Which of 10 films with (100) faces has an ionisation energy of 6.351 eV, within 0.100 eV? The ionisation energy is calculated with HSE06@PBE in GPAW, one candidate at a time. The structures used here had earlier been relaxed with r2SCAN. From earlier calculations, the band gap of every candidate is already known.

\begin{tabular}{lrrr}
\hline
candidate & crystal structure & film & band gap (eV) \\
\hline
LiC(100) & Immm & 7.3 Å & 4.827 \\
GaTlTe2(100) & I4/mcm & 4.2 Å & 1.293 \\
HfO2(100) & I4\_1/amd & 4.0 Å & 5.926 \\
CsAuO(100) & Cmcm & 5.8 Å & 2.300 \\
SiO2(100) & I4\_1/amd & 7.0 Å & 6.424 \\
SiGe2(100) & Imma & 5.9 Å, H-capped & 2.182 \\
ZnSiN2(100) & Pna2\_1 & 7.9 Å & 3.442 \\
CsCSN(100) & Pnma & 8.2 Å & 5.037 \\
Cd2SeS(100) & Pmn2\_1 & 6.4 Å & 2.426 \\
Ga2InAs2P(100) & Imm2 & 4.1 Å & 2.378 \\
\hline
\end{tabular}

Earlier results for films with (100) faces link band gap and ionisation energy: where the band gap is larger, the ionisation energy is mostly higher. This rule guides the search.

The first calculation, for HfO2(100), gives 8.308 eV. The result is too high. Next is Cd2SeS(100), whose band gap is smaller at 2.426 eV, and it gives 6.362 eV. This crystal meets the target within the tolerance, which ends the search.